**Search over biaxial strain in the (0001) plane for a target mean nearest-neighbour distance of Ga4TeSe2S (P3m1)**

At which biaxial strain in the (0001) plane does the mean nearest-neighbour distance of Ga4TeSe2S (P3m1) reach 2.457 Å, within 0.001 Å? PBE+D3(BJ) calculations in GPAW answer this. Runs can be done only at -3.6, -2.4, -1.2 and 0 %.

At 0 %, the first result is 2.474 Å. The value so far is too high. Since stretching a crystal usually moves its atoms apart, the next setting is -2.4 %, which gives 2.457 Å. The result is close enough to 2.457 Å, and the search ends here.